## Volume per atom of Mg3ZnTe4 (Cmmm) as a function of strain along [001] under uniaxial stress

Calculations with r2SCAN in GPAW 26.7.0 were used to find the strain along [001] under uniaxial stress giving Mg3ZnTe4 (Cmmm) a volume per atom of 25.798 Å³, within 0.040 Å³. Runs were possible only at the following settings: -1.5, 0, +1.5 and +3 %.

The first run, at 0 %, gave 26.029 Å³.

With the value so far too high, the search moved to the side indicated by the physics, because stretching a crystal usually gives it more volume. The run at -1.5 % gave 25.785 Å³.

With this the target was reached within the tolerance. The search took two runs in total.

Interpolating between the runs gave about -1.42 % for exactly 25.798 Å³.